### Dependence of the band gap of Mo2Se3S (P3m1) on biaxial strain in the (0001) plane

The aim is to find the biaxial strain in the (0001) plane at which the band gap of Mo2Se3S (P3m1) reaches 0.497 eV, within 0.009 eV. Calculations with PBE+D3(BJ) in VASP are used to answer this. Runs can be carried out at -1, 0, +1 and +2 %, and at no other settings.

A first calculation is made at 0 % and gives 0.668 eV.

Too high a value after one run leaves the direction open, so -1 % is tried next and gives 0.691 eV.

Since the last step moved away from the target, the search turns to the other side, to +1 %, which gives 0.651 eV.

Although the last step went the right way, it fell short, so the next run is made further on at +2 %. It yields 0.502 eV.

Since the target of 0.497 eV is met within the tolerance, the search stops here.